Tuning the minimum direct gap of CaMg2Sb2 (P-3m1) through the biaxial strain in the (0001) plane

Which biaxial strain in the (0001) plane brings the minimum direct gap of CaMg2Sb2 (P-3m1) to 1.58 eV, within 0.02 eV? optB88-vdW calculations in SIESTA give the answer. Before these calculations, the crystal structures had been relaxed with PBEsol. We can run at -0.5, 0, +0.5 and +1 % only.

At 0 %, the first run gives 1.47 eV. The result is too low. To find the direction, a second run is made at +1 %, which gives 1.25 eV. A straight line through the last two runs reaches the target at about -0.50 %. The nearest available setting, -0.5 %, gives 1.59 eV. This meets the target of 1.58 eV within tolerance, and no further runs are needed.